## Determination of the biaxial strain in the (001) plane that yields a prescribed volume per atom in TiGa (P4/mmm)

At which biaxial strain in the (001) plane does the volume per atom of TiGa (P4/mmm) come to 14.81 Å³, within 0.04 Å³? This is determined below with PBEsol in GPAW 26.7.0. The settings considered here are restricted to -2.4, -1.2, 0, +1.2 and +2.4 %.

The first run, at 0 %, yields 15.20 Å³.
It is known that stretching a crystal usually gives it more volume. With the current value too high, the calculation was therefore repeated at -2.4 %, which yielded 14.82 Å³.
With this value, the target of 14.81 Å³ is met within the tolerance, so the search was ended after two runs.